## Choosing a crystal with a set maximum instantaneous d-shell moment from a group of crystals of two elements

The question was which of 13 crystals of two elements would reach a maximum instantaneous d-shell moment of 1.524 μB, to within 0.050 μB. To answer it, the maximum instantaneous d-shell moment was calculated for one candidate after another with PBEsol+DMFT, using w2dynamics. The atomic positions and cell shapes came from an earlier relaxation with r2SCAN. DMFT describes the paramagnet at 600 K. Before the search, the maximum lasting d-shell moment of each candidate was collected from earlier calculations:

```
candidate   structure  max. lasting moment of a d shell (μB)
VGe             P2_13                                    0.2
ZrCo        CsCl type                                    0.6
TiRu        CsCl type                                    0.0
CuS            P6_3mc                                    0.0
MoS2           rutile                                    0.2
RhSn2        fluorite                                    0.0
MnCu3      Cu3Au type                                    3.6
V2S5             C2/c                                    2.0
Ti3Sn      Cu3Au type                                    0.4
VPt2             Immm                                    0.3
TiAl             Pmma                                    0.3
GaRu        CsCl type                                    0.2
MnB          I4_1/amd                                    1.3
```

For crystals of two elements, earlier results had shown that a larger maximum lasting d-shell moment mostly went with a larger maximum instantaneous d-shell moment. The next candidate was chosen with this in mind. I started with MnCu3, which gave 3.751 μB. This was too high, so a crystal with a smaller maximum lasting d-shell moment was chosen next: Ti3Sn, whose maximum lasting d-shell moment was 0.4 μB. It gave 1.700 μB. To bring the value down, a candidate with a smaller maximum lasting d-shell moment was needed. The choice was MoS2, at 0.2 μB, and its result was 1.797 μB. With MoS2, the value moved away from the target instead of toward it. This showed that the maximum lasting d-shell moment alone did not decide the result, and the search was continued. To bring the value down, a candidate with a smaller maximum lasting d-shell moment was needed. The choice was TiRu, at 0.0 μB, and its result was 1.555 μB. Since this was close enough to 1.524 μB, this crystal was the one looked for and the search ended after four runs.